The task is to find the biaxial strain in its plane at which CdCl2 (single layer) has a mean nearest-neighbour distance of 2.635 Å, to within 0.001 Å. The answer is sought through PBEsol calculations in GPAW. Results can be obtained at -0.8, 0, +0.8 and +1.6 % and at no other setting.

The search begins at 0 %, which gives 2.623 Å.

The last value was too low, and stretching a crystal usually moves its atoms apart. Accordingly, +1.6 % is tried next and yields 2.635 Å. The result meets the target within the tolerance, and the search stops here, after two runs.